Screening crystals of space group Cm that contain oxygen for a specified density

The question in this section is which of 11 crystals of space group Cm that contain oxygen has a density of 6.4 g/cm³, to within 0.2 g/cm³. The density was calculated one candidate at a time with PBE in VASP. The mean atomic mass was already available for all the candidates and is listed below.

```
candidate,mean atomic mass (u)
MgSnBi2O6,65.70
Ca2Ir2SO5,57.67
ZnCdSn4O6,62.39
Sc2AlGaO6,28.26
ZnCdCu4O6,44.00
HfTi2GeO8,39.57
CaZnO2,34.36
Mg4CdO5,28.96
Zn3BeO4,33.64
SiGeN2O,28.95
Al2Cd3SnO8,45.56
```

The choice of candidates was guided by earlier results for crystals of space group Cm that contain oxygen, in which a higher mean atomic mass is mostly accompanied by a higher density.

First, Zn3BeO4 was calculated, and the result is 5.1 g/cm³.

The value is below the target, so the next candidate has a higher mean atomic mass. This is Al2Cd3SnO8 (45.56 u), which gives 5.9 g/cm³.

The last two results give a linear estimate of about 53.01 u for the mean atomic mass. Among those left, Ca2Ir2SO5 comes nearest at 57.67 u, and its result is 7.5 g/cm³.

The closest result obtained was 5.9 g/cm³, for Al2Cd3SnO8. According to the trend in the results and the guiding rule, a mean atomic mass between 45.56 u and 57.67 u would be needed, but no candidate left to try had a value in that range, and so the search was brought to an end at this point.